The question here is at which pressure the density of Al2CuIr (P4/mmm) reaches 9.486 g/cm³, within 0.020 g/cm³. Calculations with PBE in CP2K answer it. One thing to be aware of is that the setting cannot be varied freely. Runs are possible at 0, 2, 4 and 8 GPa and at no other values.

A first run at 2 GPa gives 9.602 g/cm³.
The current result is too high, and pressure raises the density. Putting those two together, the next setting to try was 0 GPa. It gave 9.488 g/cm³.
This is close enough to the target of 9.486 g/cm³, and the search ends after two runs.